Which pressure gives NbAlO4 (P-4m2) a mean nearest-neighbour distance of 1.8889 Å, within 0.0010 Å? Calculations with PBEsol, carried out in Quantum ESPRESSO 7.5, settle this. No settings other than 0, 5, 10 and 20 GPa can be run.

A first run at 0 GPa gives 1.9016 Å. So far the value is too high. The relevant fact is that pressure usually brings the atoms closer together. Accordingly, 10 GPa is tried next. Its result is 1.8885 Å. This lies within the tolerance of the target, and the search ends.